Here we have 13 films that contain tin, and we want the one whose surface energy is 0.37 J/m², within 0.05 J/m². We'll compute surface energy candidate by candidate with r2SCAN in VASP. For each candidate, the mean nearest-neighbour distance is already known from earlier calculations, as shown in the table.

```
candidate          crystal structure    film  mean nearest-neighbour distance (Å)
Ni3Sn4(001)                     C2/m  15.0 Å                               2.5597
AuSn(110)                  CsCl type  14.8 Å                               2.9682
Mg2Sn(111)              antifluorite  11.8 Å                               2.8774
SnSiO4(100)                   Pmn2_1   4.4 Å                               1.7294
BaSnS2(010)                   P2_1/c   6.2 Å                               2.6785
CuAuSnBi(11-20)                 P3m1   8.7 Å                               2.6663
GeSnTe2(010)                      Cm  10.7 Å                               2.7959
Si4SnC(100)                     Imm2   7.1 Å                               2.1450
SnPb4Se3S2(11-20)               R-3m   4.2 Å                               2.7326
Cd2Sn3O8(100)                   C2/m  10.6 Å                               2.0737
Sn3N4(10-10)                  P6_3/m   7.6 Å                               2.0093
LiPd2Sn(110)                 Heusler   4.4 Å                               2.6803
SnC(11-20)                      R-3m   5.3 Å                               1.7926
```

Here's a helpful pattern: among films that contain tin, the mean nearest-neighbour distance and the surface energy tend to move in opposite directions. A larger mean nearest-neighbour distance mostly means a lower surface energy.

The first candidate is CuAuSnBi(11-20), which gives 0.62 J/m². Too high. Next is Mg2Sn(111), whose mean nearest-neighbour distance is larger at 2.8774 Å, and it gives 0.51 J/m². Since the result is above the target, we pick AuSn(110) with its larger mean nearest-neighbour distance of 2.9682 Å. That gives 0.39 J/m². That's within the tolerance of the target, so we have found our crystal.